The aim is to find which of 9 crystals of space group P3m1 has an elastic constant C13 of 140 GPa, to within 8 GPa. The elastic constant C13 is calculated for one candidate at a time with PET-OMat-S in UPET. For reference, the table below lists the mean nearest-neighbour distance of every candidate from previous calculations.

| candidate | mean nearest-neighbour distance (Å) |
|---|---|
| AlGa2Sb2N | 2.313 |
| CaZnCd2O4 | 2.141 |
| ZrHfTaN3 | 2.236 |
| Ni3PtSiGe | 2.407 |
| Co7Cu3 | 2.455 |
| ZrHfMo4N6 | 2.199 |
| Ta3Mo3C4 | 2.160 |
| Ge4SnPb | 2.613 |
| InTlSbN | 2.430 |

Among crystals of space group P3m1, a larger mean nearest-neighbour distance has mostly gone with a lower elastic constant C13 in earlier results. The search uses this to pick the next candidate.

Starting with ZrHfTaN3, the result is 221 GPa. Since this lies above the target, the next candidate is Ni3PtSiGe, with a larger mean nearest-neighbour distance of 2.407 Å. It gives 140 GPa. With this result the crystal sought has been found, and the search ends.